Calculations with GLLB-SC in GPAW are used to find the biaxial strain in the (010) plane that brings the minimum direct gap of TaNbIn2O8 (P2) to 5.941 eV within 0.020 eV. Prior to these calculations, all structures were relaxed with PBEsol. Calculations are available only at the following settings: -2.4, -1.2, 0, +1.2 and +2.4 %.

At 0 %, the initial run gives 6.071 eV. The result lies above the target. To establish the direction, a second run is carried out at -2.4 %, which yields 6.186 eV. From a straight line through the previous two points, the target should be reached at roughly +2.7 %. The next run, at +2.4 %, gives 5.782 eV. With the target enclosed by the values at 0 % and +2.4 %, the search continues at +1.2 %, which yields 5.928 eV. This meets the target: at +1.2 %, the value is 5.928 eV. In total, four runs were required.